At which isotropic strain does the pressure of C (diamond) reach −25.81 GPa, within 1.00 GPa? I answer this with PBEsol calculations in the unnamed plane-wave code. The available settings are -3, -2, -1.5, -1, -0.5, +1, +1.5, +2 and +2.5 %, and I have no runs between them.

My first run is at −2 % and yields 30.46 GPa. So far the result is too high, and compressing the lattice raises the pressure. I therefore tried −0.5 % next and got 6.96 GPa. A linear estimate gives about +1.59 %. The nearest setting to that is +1.5 %, where the result is −18.50 GPa. From a straight line through the last two points, the target should lie at about +2.07 %. The closest setting I can use is +2 %, and it gives −23.95 GPa. The last step went the right way but not far enough, so I go on to +2.5 %. It gives −29.05 GPa. None of the available settings gives a result within the tolerance. The target of −25.81 GPa sits between the values for +2 % and +2.5 %, which are neighbours. Of the two, +2 % is closer, at −23.95 GPa. Drawing a straight line between them, I estimate the target at about +2.18 %.

For reference, here are all of these runs in the order in which I carried them out.

```json
[
  {"strain (%)": -2, "pressure (GPa)": 30.46},
  {"strain (%)": -0.5, "pressure (GPa)": 6.96},
  {"strain (%)": 1.5, "pressure (GPa)": -18.50},
  {"strain (%)": 2, "pressure (GPa)": -23.95},
  {"strain (%)": 2.5, "pressure (GPa)": -29.05}
]
```